Finding a suitable mean nearest-neighbour distance among crystals that contain sulfur

Which of 13 crystals that contain sulfur has a mean nearest-neighbour distance of 1.44 Å, to within 0.05 Å? We calculate the mean nearest-neighbour distance for one candidate at a time, using PET-OMat-S+D3(BJ) in UPET.

The table below lists the mean atomic mass of each candidate, which is already known.

| candidate | mean atomic mass (u) |
|---|---|
| AlAgSeS (I2_12_12_1) | 61.5 |
| In6Se5S (Cm) | 93.0 |
| CuBiSCl2 (Cmcm) | 75.1 |
| Mg5TeSe2S2 (R3m) | 47.1 |
| H2C9S2I2N2 (P-1) | 26.8 |
| LuVS4 (I4_1/amd) | 59.0 |
| Mo3TeSe4S (Cm) | 84.8 |
| Zr2HfSe2S4 (Cm) | 71.9 |
| Hf2Sn3Se5S5 (P3m1) | 84.6 |
| CdHgSeS (R3m) | 106.0 |
| SeC2S2N2 (Pnma) | 27.9 |
| TiSnS4 (Imma) | 49.1 |
| HfTiSn2S8 (C2/m) | 60.0 |

For crystals that contain sulfur, earlier results suggest that the mean nearest-neighbour distance is mostly larger where the mean atomic mass is higher. This is our guide in choosing the next candidate. The search starts with TiSnS4, for which we obtain 2.46 Å. We are above the target, so we go to H2C9S2I2N2, whose mean atomic mass is lower at 26.8 u. This gives 1.43 Å. This is close enough, so this crystal is our answer after two runs.